Thickness of a film with (110) faces as a means of setting the electron affinity of AlAs (zinc blende)

We seek the thickness of a film with (110) faces at which the electron affinity of AlAs (zinc blende) equals 4.48 eV to within 0.03 eV. The calculations use PBEsol as implemented in the unnamed code. Runs are limited to 6, 10, 14.1 and 18.1 Å, and no intermediate settings are available.

A first calculation is made at 6 Å and gives 5.15 eV. At the extreme setting used first, the value was too high. Settings on one side are therefore the only ones left, and 14.1 Å was tried next. It gave 4.61 eV.

The change was in the right direction but too small, so we move further to 18.1 Å and obtain 4.50 eV. With this, the target of 4.48 eV is met within the tolerance, and the search stops here.